**Finding the number of layers that gives GaSe (P-6m2) a chosen electron affinity**

We want the electron affinity of GaSe (P-6m2) to come to 4.281 eV, within 0.010 eV, and ask which number of layers achieves this. The answer comes from LDA calculations in SIESTA 5.4.2. We did not relax the structures with the same method: that step had already been done with PBE+D3(BJ). We can carry out runs at 1, 2, 3 and 4 layers and at no other settings.

Starting at 4 layers, we find 4.316 eV. Starting at an end of the range gave a value that was too high. That leaves a single direction to search in, and the next choice is 3 layers. It yields 4.286 eV. The search is finished, since this value is close enough to 4.281 eV. It took two runs.